The task is to find, among 9 crystals that contain bismuth, a crystal with a formation energy of 0.155 eV/atom. The tolerance is 0.030 eV/atom. The calculations use r2SCAN in GPAW 26.7.0, one candidate at a time.

We know the mean atomic mass of each candidate in advance. The table shows these values.

```
candidate           mean atomic mass (u)
ScGeBiTe4 (I-4m2)                  119.6
Ag9AuBi2 (Cmmm)                    132.1
LiBiSe3 (R-3c)                      90.6
BiSbTe3 (Immm)                     142.7
NaBiTe2 (I4_1/amd)                 121.8
Li2BiSbS4 (Pmma)                    59.1
TlBi (zinc blende)                 206.7
Li6BiSb (P4/mmm)                    46.5
AlBiO3 (R-3c)                       56.8
```

For crystals that contain bismuth, earlier results link mean atomic mass and formation energy. When the mean atomic mass is higher, the formation energy is mostly higher as well. This guides the search. We start with ScGeBiTe4. The calculation gives -0.482 eV/atom. The value is too low. We therefore choose a crystal with a higher mean atomic mass. That crystal is Ag9AuBi2, with 132.1 u. It gives 0.056 eV/atom. The last two results define a straight line. That line reaches the target at a mean atomic mass of about 134.4 u. Of the candidates left, BiSbTe3 is nearest (142.7 u). It yields -0.010 eV/atom. The value for BiSbTe3 went away from the target. This contradicts the rule of thumb. The mean atomic mass is only part of the picture. The search goes on from here. Since the result is too low, the next candidate has a higher mean atomic mass. It is TlBi, whose mean atomic mass is 206.7 u. The calculation gives 0.147 eV/atom. This is within the tolerance of the target. This crystal is the one we were looking for.